The target is a uniaxial stress of -0.99 GPa for Si3Ge3Sn2 (Cm), with an accepted deviation of 0.20 GPa. The required strain along [100] under uniaxial stress is found from a series of MACE-MPA-0 calculations in MACE 0.3.16. Calculations can be performed only at -2, -1, +1 and +2 %.

A first calculation at +2 % yields 1.85 GPa. The value obtained so far is too high. Since more stretching needs more tensile stress, the next run is made with +1 %, which gives 0.95 GPa. The last two runs are joined by a straight line, which meets the target at roughly -1.2 %. A run at -1 %, the nearest available setting, yields -0.99 GPa. The search therefore ends, the target of -0.99 GPa having been reached within the tolerance after three runs.